Searching crystals that contain niobium for a target Debye temperature

Among 15 crystals that contain niobium, we look for a Debye temperature of 725.8 K, give or take 20.0 K. The candidates are calculated one after another using PBEsol in VASP.

The table below lists the volume per atom for every candidate, taken from earlier calculations.

| candidate | structure | volume per atom (Å³) |
|---|---|---|
| Sr2NbAlO6 | P4/mmm | 11.95 |
| NbAl3 | I4/mmm | 15.65 |
| TiNbAl6 | C2/m | 15.62 |
| NbMo3 | P2/m | 15.80 |
| NbPt | R-3m | 16.01 |
| NbGaO4 | I-4m2 | 12.17 |
| TiNb2CN2 | Amm2 | 10.52 |
| NbIn2SbO8 | Cm | 14.25 |
| K2SrNb2O7 | I4/mmm | 14.24 |
| Nb2As3P | Cm | 17.13 |
| TiNbSi | P-62m | 15.50 |
| NbCo | CsCl type | 14.20 |
| TaNbW2 | P4mm | 16.51 |
| TaNbIn2O8 | P2 | 12.08 |
| Nb2VCN2 | Amm2 | 10.10 |

Earlier results for crystals that contain niobium show that those with a larger volume per atom mostly have a lower Debye temperature. We use this to guide the choice.

The first candidate is Nb2VCN2, with a Debye temperature of 779.8 K. With the result above the target, the next choice is TiNb2CN2, which has a larger volume per atom of 10.52 Å³. Its result is 731.1 K. This crystal is the one we were looking for, and the search stops here.